Among 8 crystals of space group R3m, we look for an effective electron mass of 0.407 mₑ, give or take 0.010 mₑ. The candidates are calculated one after another using WC in Quantum ESPRESSO. Structural relaxation was done in a separate step with PBEsol, ahead of these calculations. For each candidate, the minimum direct gap is known from earlier calculations and appears below.

| candidate | minimum direct gap (eV) |
|---|---|
| LuScO3 | 3.6 |
| MgScGaO4 | 3.3 |
| AlInAs2 | 0.4 |
| ScInO3 | 2.2 |
| MgZnSe2 | 1.5 |
| InAlSb2 | 0.3 |
| ScGaO3 | 2.1 |
| Si4SnC5 | 2.4 |

Earlier results for crystals of space group R3m show that those with a larger minimum direct gap mostly have a larger effective electron mass. We use this to guide the choice.

We start with LuScO3, whose effective electron mass comes out as 0.898 mₑ.

We need to come down, so we try a smaller minimum direct gap: ScGaO3 at 2.1 eV, which gives 0.277 mₑ.

Drawing a straight line through the two latest results suggests a minimum direct gap of about 2.4 eV. The closest remaining candidate is Si4SnC5 (2.4 eV), which gives 0.363 mₑ.

We need to go up, so we try a larger minimum direct gap: MgScGaO4 at 3.3 eV, which gives 0.409 mₑ.

That meets the target of 0.407 mₑ, and this crystal is the one we were after.